The target is a longitudinal speed of sound of 11.95 km/s for AlB2PN2 (I-4m2), within 0.03 km/s. To find the biaxial strain in the (001) plane that gives it, runs with PBEsol in Quantum ESPRESSO 7.5 were made. Runs are restricted to -2.4, -1.2, 0, +1.2 and +2.4 %, and no intermediate settings can be computed.

At 0 %, the first run gives 11.70 km/s.
This is below the target, and one run does not show which way to go, so a second run is made at +2.4 %. It gives 11.34 km/s.
From a linear estimate through the last two runs, the target lies at about -1.7 %. The closest setting, -1.2 %, gives 11.84 km/s.
A straight line through the last two runs reaches the target at about -2.0 %. The nearest available setting is -2.4 %, which gives 11.96 km/s.
This lies within the tolerance, and the search ends here.